**Setting the mean nearest-neighbour distance of Sc2AlInN4 (Pmmm) through adjustment of the pressure**

Using VASP with PBEsol, a series of runs is made to locate the pressure at which the mean nearest-neighbour distance of Sc2AlInN4 (Pmmm) matches 2.1436 Å to within 0.0030 Å. Runs may be carried out at 0, 5, 10, 15 and 20 GPa, and at no other settings.

Starting at 10 GPa yields 2.1235 Å.

The value so far is too low. Since pressure usually brings the atoms closer together, the next setting lies on the side this indicates, and 5 GPa gives 2.1378 Å.

Continuing in the same direction, since the last step did not go far enough, a run at 0 GPa gives 2.1536 Å.

The target of 2.1436 Å falls between the results for 0 GPa and 5 GPa, two neighbouring settings, and outside the tolerance of both. The search therefore closes with no setting found. The nearest result is 2.1378 Å, from 5 GPa, and a straight-line estimate places the target at about 3.2 GPa.

The runs described above are listed in the table below in the order in which they were carried out.

| pressure (GPa) | mean nearest-neighbour distance (Å) |
|---|---|
| 10 | 2.1235 |
| 5 | 2.1378 |
| 0 | 2.1536 |